## Screening crystals that contain indium for a wanted band gap

The question here is which of 10 crystals that contain indium has a band gap of 0.99 eV, within 0.05 eV. We calculate the band gap for one candidate at a time with PBEsol in the unnamed code. Earlier calculations give the formation energy for each candidate:

| candidate | structure | formation energy (eV/atom) |
|---|---|---|
| In2TeS | Pmn2_1 | -0.364 |
| LaIn2 | P6_3/mmc | -0.548 |
| Al5Ga6InSb9As3 | Cm | -0.160 |
| Zr3AlIn2 | P4/mmm | -0.416 |
| InCuSeS | Pmm2 | -0.455 |
| ScAl6InN8 | Cm | -1.252 |
| InSe | Pnnm | -0.469 |
| ZnIn2SnO6 | R3 | -1.601 |
| Sc4InBN6 | P3m1 | -1.096 |
| InAuO2 | P6_3/mmc | -1.003 |

The choice is guided by a trend seen in earlier results for crystals that contain indium: the ones with a higher formation energy mostly have a smaller band gap.

1. Our first calculation is for Zr3AlIn2. The result is 0.00 eV.
2. Too low, so the next candidate should have a lower formation energy. We take InAuO2 (-1.003 eV/atom) and get 0.00 eV.
3. That is too low. The next candidate, ZnIn2SnO6, has a lower formation energy (-1.601 eV/atom) and gives 1.17 eV.
4. That is too high. The next candidate, ScAl6InN8, has a higher formation energy (-1.252 eV/atom) and gives 2.53 eV.
5. For ScAl6InN8, the value went the wrong way despite the rule of thumb. Clearly the formation energy does not tell the whole story, but we keep going. To bring the value down, we choose a crystal with a higher formation energy, namely Sc4InBN6 (-1.096 eV/atom). The result is 0.99 eV.

With 0.99 eV, Sc4InBN6 is within range of 0.99 eV. The search needed five runs.